**Pressure as a control on the maximum zone-centre phonon frequency without LO shift of N (Pa-3)**

We ask at which pressure the maximum zone-centre phonon frequency without LO shift of N (Pa-3) reaches 2340.4 cm⁻¹, within 0.6 cm⁻¹, and answer with rev-vdW-DF2 calculations in CP2K 2026.2. The answer has to come from a fixed set of settings, because runs are possible only at 0, 1.5, 3 and 4.5 GPa.

A first calculation at 0 GPa gives 2324.7 cm⁻¹.

Our first choice is the setting at one end of the range, and the result is too low. Only one side is left to search. We continue with 1.5 GPa, which gives 2332.6 cm⁻¹.

A straight line through the last two runs reaches the target at about 3.0 GPa. The nearest available setting is 3 GPa, which gives 2339.1 cm⁻¹.

The last step goes the right way but not far enough, so we move on to 4.5 GPa. It gives 2342.2 cm⁻¹.

The search ends without a match. Between the neighbouring settings 3 GPa and 4.5 GPa the result crosses 2340.4 cm⁻¹, yet both miss the tolerance. 3 GPa gives the nearest value, 2339.1 cm⁻¹, and the crossing lies at about 3.6 GPa by linear interpolation.

Here are all the runs from this section, in the order we carried them out.

```
pressure (GPa)	max. phonon at Γ, no LO shift (cm⁻¹)
0	2324.7
1.5	2332.6
3	2339.1
4.5	2342.2
```